# W (bcc): pressure required for a given density

The pressure is sought at which W (bcc) has a density of 19.49 g/cm³ (tolerance 0.05 g/cm³). Runs are done with PBE+rVV10L in VASP 6.6.1. Only 0, 4, 8, 12 and 16 GPa are available as settings for the runs.

The initial calculation is made at 16 GPa and returns 19.92 g/cm³.

Status: the value is too high. It is known that pressure raises the density. Setting 12 GPa lies on the side this indicates, and its result is 19.70 g/cm³.

A straight line through the two latest points meets the target near 8.2 GPa, so 8 GPa is chosen. Result: 19.48 g/cm³.

That meets the target of 19.49 g/cm³ within the set tolerance, so no further runs are needed.